Among 9 crystals that contain lanthanum, a crystal with a formation energy of -2.78 eV/atom, within 0.10 eV/atom, is sought. Each formation energy comes from a PBE calculation in GPAW 26.7.0, done one candidate after another.

Values of the mean nearest-neighbour distance from earlier calculations are collected below for all candidates.

| candidate | structure | mean nearest-neighbour distance (Å) |
|---|---|---|
| KLaNb2O6 | P4/mmm | 2.18 |
| BaLaAlO4 | I4mm | 2.15 |
| LaCeTa2Se2 | P4mm | 2.88 |
| SrLaTlWO6 | F-43m | 2.21 |
| LaRu3Sn2 | P6/mmm | 2.79 |
| LaCeNi5Cu5 | Amm2 | 2.54 |
| LaFe2Si2 | I4/mmm | 2.47 |
| SrLaCoO4 | Cmcm | 2.10 |
| LaTiTaO6 | P312 | 2.04 |

For crystals that contain lanthanum, earlier results indicate that the formation energy is mostly higher where the mean nearest-neighbour distance is larger, which informs the choice of candidate.

The search begins with LaRu3Sn2, which gives -0.15 eV/atom. BaLaAlO4 follows, as its mean nearest-neighbour distance of 2.15 Å is smaller and the last result was too high. The result is -3.00 eV/atom. Drawing a straight line through the last two results points to a mean nearest-neighbour distance of about 2.20 Å. SrLaTlWO6, with 2.21 Å, is nearest among those left and gives -2.41 eV/atom. A straight line through the last two results puts the target at a mean nearest-neighbour distance of about 2.17 Å. Of those left, KLaNb2O6 comes nearest (2.18 Å), and it gives -2.75 eV/atom. This matches the target of -2.78 eV/atom within the tolerance, and after four runs the crystal sought has been found.